The task is to determine at which biaxial strain in the (100) plane the volume per atom of Zn2SeS (P-4m2) comes to 22.1 Å³ within 0.1 Å³. Each run is a Stillinger-Weber calculation in LAMMPS 22 Jul 2025. We are restricted to the settings -1.5, 0, +1.5 and +3 %, and no other runs can be performed.

We begin at +1.5 % and obtain 21.8 Å³.

At this stage the value is too low. It is known that stretching a crystal usually gives it more volume, and so the setting +3 % should bring the value closer to the target. The run gives 22.1 Å³.

That is close enough to 22.1 Å³ to meet the tolerance, and the search is therefore finished.